## Matching a required mean nearest-neighbour distance within a set of crystals of space group P4/mmm that contain selenium

The search covers 10 crystals of space group P4/mmm that contain selenium and stops at one whose mean nearest-neighbour distance is 2.82 Å, within 0.01 Å. Calculations use MACE-MPA-0 in MACE, one candidate per run. The known mean atomic mass of the candidates is as follows.

| candidate | mean atomic mass (u) |
|---|---|
| YBiSe2 | 114.0 |
| Mg5ZnSe6 | 55.1 |
| CuPbSe2 | 107.2 |
| Ge2SnPbSe4 | 98.4 |
| SnPb3Se4 | 132.0 |
| MgSnSe2 | 75.2 |
| BaLi4Se2I2 | 64.1 |
| ZnPd5Se | 96.6 |
| Pb2SeS | 131.4 |
| Pb6TeSe2S3 | 135.4 |

The choice of candidate follows a trend from earlier results for crystals of space group P4/mmm that contain selenium: where the mean atomic mass is higher, the mean nearest-neighbour distance is mostly larger as well.

For ZnPd5Se, the first candidate, the result is 2.62 Å. The result is too low, so the next candidate has a higher mean atomic mass: SnPb3Se4, with 132.0 u. It gives 3.07 Å. Drawing a straight line through the last two results places the target near a mean atomic mass of 112.3 u. Next is YBiSe2 (114.0 u), which gives 2.99 Å. The result is too high, so the next candidate has a lower mean atomic mass: Ge2SnPbSe4, with 98.4 u. It gives 2.96 Å. The search ends without a match. Based on the results so far and the rule that guided the search, the wanted crystal should have a mean atomic mass between 96.6 u and 98.4 u, but none of the untried candidates falls in this range. The closest result came from Ge2SnPbSe4, with 2.96 Å.